**Finding the biaxial strain in the (110) plane that gives GeO2 (rutile) a chosen electronic permittivity**

The electronic permittivity of GeO2 (rutile) should come to 4.248, within 0.010. The question is which biaxial strain in the (110) plane achieves this. Runs with PBEsol in the unnamed code are used to find out. Settings are fixed in advance. They are -2.25, -1.5, -0.75 and 0 %, and runs are possible at these only.

The first run is at 0 %. It gives 4.465. The first run used the setting at one end of the range. Its value was too high. Only settings on one side remain. The next run uses -0.75 %. It gives 4.386. A linear estimate from the last two runs points to about -2.06 %. The closest setting that can be used is -2.25 %. The result there is 4.251. The result meets the target of 4.248 within the tolerance. The search stops after three runs.